Worked exercise: using r2SCAN in VASP, determine the pressure for which the band gap of KScHf2O6 (Amm2) equals 3.942 eV to within 0.004 eV. The calculations can be carried out only at the following settings: 0, 2.5, 5 and 10 GPa.

The opening run is made at 0 GPa, and it returns 3.919 eV. With the first run made at a limit of the range and its value too low, settings on only one side are left for consideration. 5 GPa is selected next. The result is 3.960 eV. From a linear estimate, about 2.8 GPa should hit the target. The closest available setting is 2.5 GPa, and its result is 3.939 eV. That result is close enough to the target of 3.942 eV, and the search ends after three runs.